### Selecting from crystals that contain nitrogen by minimum direct gap

Goal: a minimum direct gap of 1.453 eV (tolerance 0.100 eV) among 12 crystals that contain nitrogen. Method: HSE06 in VASP, one candidate per run.

From earlier calculations I already have the mean nearest-neighbour distance for every candidate, as shown in the following table.

| candidate | structure | mean nearest-neighbour distance (Å) |
|---|---|---|
| ZnSiN2 | R-3m | 1.9806 |
| Sc2GaInN4 | P2/m | 2.2165 |
| AsNO | Cc | 1.7315 |
| MgHfN2 | R-3m | 2.2093 |
| Sc2AlInN4 | P4mm | 2.1237 |
| ScAlN2 | P4/nmm | 2.0036 |
| Zn2AlPN4 | I-4 | 1.7764 |
| In6AsN5 | P31m | 2.1925 |
| ScGa3N4 | P-43m | 1.9788 |
| GaN | wurtzite | 1.9457 |
| HfPbN2 | P4/nmm | 2.1124 |
| ScGaN2 | P4/nmm | 2.0564 |

For crystals that contain nitrogen, earlier results show that a larger mean nearest-neighbour distance mostly goes with a smaller minimum direct gap, and I choose the next candidate on that basis.

I started with Zn2AlPN4 and obtained 5.035 eV. To bring the value down, I picked Sc2AlInN4, with a larger mean nearest-neighbour distance (2.1237 Å), and got 1.475 eV. This crystal is the one I was looking for.